Finding the thickness of a film with (0001) faces that gives TiNiO3 (R-3) the wanted mean nearest-neighbour distance

The aim here is to find the thickness of a film with (0001) faces at which TiNiO3 (R-3) has a mean nearest-neighbour distance of 1.871 Å, within 0.003 Å. The calculations use MACE-MPA-0 in MACE 0.3.16. We only have calculations at 4.6, 9.2, 13.8 and 18.4 Å, so those are the settings to choose from.

A first calculation at 18.4 Å comes out at 1.892 Å. An extreme setting was tried first. The value there is too high. Only one direction is left open. Setting 13.8 Å is run next. It yields 1.883 Å. The last step went the right way but not far enough, so the next run goes further, to 9.2 Å. It gives 1.871 Å. The run at 9.2 Å gives 1.871 Å, close enough to 1.871 Å. That took three runs in total.